Search over pressure for a given minimum direct gap of Ba2SrTi3O9 (Cmmm)

The aim is to find the pressure at which the minimum direct gap of Ba2SrTi3O9 (Cmmm) reaches 2.48 eV, within 0.01 eV. This is determined from r2SCAN calculations in VASP 6.6.1. Results can be obtained for 0, 5, 10 and 20 GPa, and for no setting in between or beyond.

A first run at 0 GPa yields 2.36 eV.

Starting from an extreme setting gave a value that is too low. That leaves settings on one side only, and the next run, with 5 GPa, gives 2.40 eV.

The last step went the right way but not far enough, so the next run is at 20 GPa. It gives 2.48 eV.

This meets the target within the tolerance. The search ends after three runs.